# Searching among films that contain indium for a chosen electron affinity

The question here is which of 11 films that contain indium has an electron affinity of 4.68 eV, to within 0.07 eV. I calculated the electron affinity of the candidates one after another with WC, using SIESTA. Table 1 lists the band gap of each candidate, taken from earlier calculations.

```
candidate,crystal structure,film,band gap (eV)
AlInSbN3(100),–,"10 Å, Sb at the surface",1.920
In2O3(0001),R-3c,4.9 Å,1.321
AlIn2N3(100),–,"10 Å, In at the surface",0.902
In2PN(11-20),P3m1,3.9 Å,1.725
AlInAs2(11-20),R3m,6.3 Å,0.423
ScAlInN3(100),–,"10 Å, Sc at the surface",1.637
CuInS2(110),I-42d,5.9 Å,1.012
GaIn2P3(100),I-4m2,6.1 Å,0.381
AlGaInN3(100),–,"10 Å, Ga at the surface",1.099
InBi(110),zinc blende,9.7 Å,0.252
In2SbAs(11-20),R3m,4.4 Å,1.351
```

Within films that contain indium, earlier calculations show that the electron affinity mostly moves against the band gap, such that a larger band gap means a smaller electron affinity. The search followed this trend.

I began with In2O3(0001) and found an electron affinity of 4.48 eV. This is too low, so I turned to a crystal with a smaller band gap: AlGaInN3(100), whose band gap is 1.099 eV. It gave 4.48 eV. The result lies below the target, which calls for a smaller band gap. I took CuInS2(110), at 1.012 eV, and its calculation gave 4.27 eV. The calculation for CuInS2(110) departs from the rule of thumb, moving away from the target. Other factors besides the band gap evidently play a role. I proceeded with the search. Since the result is below the target, the next candidate was AlIn2N3(100), with a smaller band gap of 0.902 eV. This gave 4.32 eV. That is too low. Moving to a smaller band gap, I calculated AlInAs2(11-20), whose band gap is 0.423 eV, and found 4.67 eV. This crystal is therefore the one I was looking for.